Here the task was to find, among 13 crystals of space group P3m1, a crystal with a bulk modulus of 60.8 GPa (tolerance 0.9 GPa). We worked through them one by one with r2SCAN calculations in VASP. Earlier calculations had already given us the mean nearest-neighbour distance of all the candidates. They are listed here.

| candidate | mean nearest-neighbour distance (Å) |
|---|---|
| SrAlGeH | 2.1160 |
| Cd4SeS3 | 2.5603 |
| Mg2SeS | 2.4797 |
| AlGa2P3 | 2.3611 |
| In3SbP2 | 2.5988 |
| Ga5InAs6 | 2.4628 |
| Pb3TeSeS | 3.0751 |
| GaAlSb2 | 2.6641 |
| In3SbAs2 | 2.6742 |
| Al6SbAs5 | 2.4713 |
| AlInSbP | 2.4961 |
| Al3BiSbAs | 2.5859 |
| Ge3TeSeS | 2.6536 |

Earlier results for crystals of space group P3m1 showed that those with a larger mean nearest-neighbour distance mostly had a lower bulk modulus. We used that to guide the choice. Our first calculation was for Pb3TeSeS and gave a bulk modulus of 49.6 GPa. That was too low, so the next crystal had a smaller mean nearest-neighbour distance. It was In3SbAs2, with 2.6742 Å, and it gave 51.4 GPa. To bring the value up, the next pick had a smaller mean nearest-neighbour distance. It was AlInSbP, whose mean nearest-neighbour distance was 2.4961 Å, and the result was 61.0 GPa. This was the crystal we wanted, so we stopped there.